The volume per atom of Al3AsPN (Imm2) should come to 17.102 Å³, within 0.005 Å³. I searched for the strain along [010] under uniaxial stress that does this, using PBEsol in VASP. The calculations can only be done at -1, -0.5, 0, +0.5 and +1 %, so those are the values to pick from.

The starting point was −0.5 %, which gave 17.021 Å³. The value is too low. From physics, stretching a crystal usually gives it more volume. So the next run uses 0 %. The result is 17.049 Å³. Drawing a straight line through the last two points gives about +0.95 %. The closest I could run was +1 %, which gave 17.100 Å³. This lies within the tolerance of the target. The search took three runs.